Search over strain along [100] under uniaxial stress for a target maximum atomic spin moment of MnPtTe2 (Pmma)

For MnPtTe2 (Pmma), the strain along [100] under uniaxial stress is varied until the maximum atomic spin moment comes to 3.069 μB, within 0.008 μB. The calculations use PBE in GPAW 26.7.0. All calculations start from structures previously relaxed with PBEsol. Only the settings -1, 0, +1 and +2 % are available for runs.

The search begins at 0 %, which gives 3.016 μB.

The value is too low, and a single point gives no direction. A second run at +1 % gives 3.066 μB.

This is within the tolerance, and the search ends after two runs.